The search covers 8 crystals of space group Fd-3m, looking for a minimum direct gap of 5.13 eV within 0.20 eV. I calculated the minimum direct gap for one candidate at a time, with PBE0@PBE in GPAW 26.7.0. The structures were not relaxed with the same method. That step had been done with PBEsol beforehand. The mean atomic mass of every candidate was known beforehand. Here it is:

```
candidate	mean atomic mass (u)
Sn3N4	58.88
SnS2	60.94
Si3N4	20.04
La2Hf2O7	67.89
In2Ge2O7	44.26
SiO2	20.03
Ge3N4	39.13
Hf3N4	84.50
```

A helpful pattern from earlier work on crystals of space group Fd-3m is that those with a higher mean atomic mass mostly have a smaller minimum direct gap. We can use that to decide which candidate to try.

1. For the first run I took SnS2, and the result is 2.83 eV.
2. The value is too low. Going to a lower mean atomic mass leads to Ge3N4 at 39.13 u, which gives 4.11 eV.
3. Drawing a straight line through the last two points, the target should lie near a mean atomic mass of 21.75 u. The closest remaining candidate is Si3N4 at 20.04 u, which gives 5.45 eV.

So the search ends here with no hit. It is worth seeing how that conclusion is reached. The results and the guiding rule together say the wanted crystal should have a mean atomic mass between 20.04 u and 39.13 u, and when I checked the candidates we had not run yet, none of them fell between those values. The closest result was Si3N4's, at 5.45 eV.